The net spin moment per atom of crystals of three elements and the selection of a candidate

In this section, 13 crystals of three elements were searched for one with a net spin moment per atom of 1.04 μB to within 0.04 μB. The runs were made one after another with PBE in SIESTA.

Previous calculations supplied the density of states near the Fermi level of all candidates, which are set out in the following table.

| candidate | structure | DOS within 0.2 eV of the Fermi level (states/eV per atom) |
|---|---|---|
| Cr2GaCo | Heusler | 1.136 |
| FePd2Pt | Pmmm | 0.919 |
| Zn4CuO5 | R3m | 0.356 |
| CoNi2Ru | C2/m | 1.459 |
| Co2NiPd | Pmmm | 1.220 |
| MgCoO2 | R-3m | 0.710 |
| MnAl4Ag | I4/mmm | 0.385 |
| FeNiPt | Imm2 | 0.795 |
| MnInO3 | R3m | 0.155 |
| Mn3FeSi4 | R3 | 0.738 |
| NbVO4 | I-4m2 | 0.523 |
| MnCoSb | half-Heusler | 0.603 |
| SrCoO3 | cubic perovskite | 0.680 |

For crystals of three elements, earlier work had found that the net spin moment per atom tended to be larger when the density of states near the Fermi level was higher. This served as a guide in choosing candidates. The first candidate was SrCoO3, whose net spin moment per atom came out at 0.51 μB. The result fell short of the target, and a candidate with a higher density of states near the Fermi level was chosen, Cr2GaCo at 1.136 states/eV per atom. This gave 1.48 μB. A straight line through the two most recent results met the target at a density of states near the Fermi level of about 0.929 states/eV per atom. Since FePd2Pt came nearest with 0.919 states/eV per atom, it was taken next and gave 1.02 μB. It was thus the crystal that had been looked for, with a result matching the target of 1.04 μB.